# Which of the crystals that contain palladium has the wanted mean nearest-neighbour distance

Using PBE in Quantum ESPRESSO, we calculate the mean nearest-neighbour distance of candidates from a set of 12 crystals that contain palladium, one at a time, until one lies within 0.030 Å of 2.532 Å. Each candidate comes with a known mean atomic mass, listed below.

| candidate | structure | mean atomic mass (u) |
|---|---|---|
| PdPtSiGe | Pm | 100.6 |
| Ca4PdO6 | R-3c | 33.0 |
| InPd | P3m1 | 110.6 |
| Cd3Pd | Cu3Au type | 110.9 |
| LiCuPd | Imma | 59.0 |
| Y4AlPd4Bi | P4/m | 101.7 |
| CaPd2Ge2 | I4/mmm | 79.6 |
| TiFePdSi2 | I-4m2 | 53.3 |
| MnPd6O8 | Fm-3m | 54.8 |
| CrFePd2P2 | P-62m | 63.8 |
| Ni2PdPt | Pmm2 | 104.7 |
| NiPdP | P-62m | 65.4 |

Within crystals that contain palladium, earlier results link the two properties. Crystals with a higher mean atomic mass mostly have a larger mean nearest-neighbour distance, and we pick the next candidate with this in mind.

For Cd3Pd, the first crystal we try, the result is 3.005 Å.

We are above the target. The next crystal, MnPd6O8, has a lower mean atomic mass (54.8 u) and gives 2.099 Å.

From a straight line through the last two results, the target should sit at a mean atomic mass of about 81.6 u. CaPd2Ge2, with 79.6 u, is the nearest remaining candidate and gives 2.684 Å.

A straight line through the last two results puts the target at a mean atomic mass of about 73.2 u. Among the remaining candidates, NiPdP comes nearest (65.4 u), and it gives 2.344 Å.

After four runs, the search ends without a match. Going by the results so far and the rule we used to choose candidates, the crystal we want should have a mean atomic mass between 65.4 u and 79.6 u, but none of the untried candidates falls in that range. The closest result was the one for CaPd2Ge2, at 2.684 Å.